Screening crystals of space group P2 that contain selenium by mean nearest-neighbour distance

We are looking for a crystal among 8 crystals of space group P2 that contain selenium whose mean nearest-neighbour distance is 2.700 Å, give or take 0.010 Å. Each candidate is calculated separately with PBEsol in the unnamed code.

For every candidate, the mean atomic mass is known beforehand and listed here.

<table>
<tr><th>candidate</th><th>mean atomic mass (u)</th></tr>
<tr><td>Cd2TeSe</td><td>108</td></tr>
<tr><td>Zn2TeSe</td><td>84</td></tr>
<tr><td>Pb6TeSe3S2</td><td>139</td></tr>
<tr><td>Hg2TeSe</td><td>152</td></tr>
<tr><td>Zn6TeSe3S2</td><td>68</td></tr>
<tr><td>Zn2SeS</td><td>60</td></tr>
<tr><td>TaNbTe4Se4</td><td>110</td></tr>
<tr><td>Cd6TeSe3S2</td><td>92</td></tr>
</table>

For crystals of space group P2 that contain selenium, earlier results suggest that the mean atomic mass and the mean nearest-neighbour distance rise together: a higher mean atomic mass mostly means a larger mean nearest-neighbour distance. The choice of candidate follows this rule. The search begins with Cd6TeSe3S2. Its mean nearest-neighbour distance is 2.611 Å. To bring the result up, we choose Cd2TeSe, whose mean atomic mass of 108 u is higher. Its result is 2.695 Å. This is the one we were looking for, found after two runs.